# Biaxial strain in the (001) plane as a control on the strain normal to the plane of NiSiGe (half-Heusler)

We ask at which biaxial strain in the (001) plane the strain normal to the plane of NiSiGe (half-Heusler) reaches 2.084 %, within 0.200 %, and answer this with PET-MAD-S 1.6 calculations in UPET 0.3.1. It should be kept in mind that the calculations were restricted to -2, -1, +1 and +2 %.

Starting at +1 %, the result is −0.924 %. The current value is too low, and the physics offers a clear guide here: a crystal that is stretched in a plane usually gets thinner across it. Following this, the search turns to −1 %, where the value is 0.987 %. The last two runs, joined by a straight line, point to roughly −2.1 %. At −2 %, the closest setting available, the value is 2.090 %. With the result now inside the tolerance, the search ends. It required three runs in all.